Worked exercise: screening crystals of two elements for a given refractive index at 589 nm with excitons

We searched among 10 crystals of two elements for one with a refractive index at 589 nm with excitons of 1.801, within 0.030, calculating the refractive index at 589 nm with excitons of one candidate at a time with G0W0+BSE in VASP 6.6.1. The structures used here had first been relaxed with a different method, HSE06+D3. For every candidate, the mean atomic mass had been known beforehand. The table below gave it.

```
candidate  structure  mean atomic mass (u)
SO2             Aea2                  21.4
SF6            Im-3m                  20.9
HgF           I4/mmm                 109.8
HgCl2      CdI2 type                  90.5
GeBr3            R-3                  78.1
AsCl3            R-3                  45.3
Se2C            Pbcn                  56.7
GeI3             R-3                 113.3
CS2             Pbcn                  25.4
HgCl          I4/mmm                 118.0
```

Earlier data on crystals of two elements showed a higher mean atomic mass mostly paired with a higher refractive index at 589 nm with excitons. The next candidate was chosen with this in mind.

Starting with HgCl, we found a refractive index at 589 nm with excitons of 2.227.

Being too high, the result led to the choice of GeBr3, a crystal with a lower mean atomic mass of 78.1 u, which yielded 1.801.

This crystal fell within the tolerance, so the search was complete after two runs.